Finding the share of Ta replaced by Mo at which TaC (rock salt) has a given density

Find the share of Ta replaced by Mo for which the density of TaC (rock salt) equals 10.18 g/cm³, within 0.30 g/cm³. The calculations use PBEsol and run in Quantum ESPRESSO. The allowed settings are 0, 25, 50, 75 and 100 %. We cannot run a calculation at any other setting.

At 25 %, the first calculation gives 13.27 g/cm³. This is too high. One run does not show which way to go. So a second run is made at 0 %. It gives 14.64 g/cm³. By a linear estimate, the target is reached at about 81 %. We take 75 %, the nearest setting. The run gives 10.37 g/cm³. That is within the tolerance, and no further run is needed.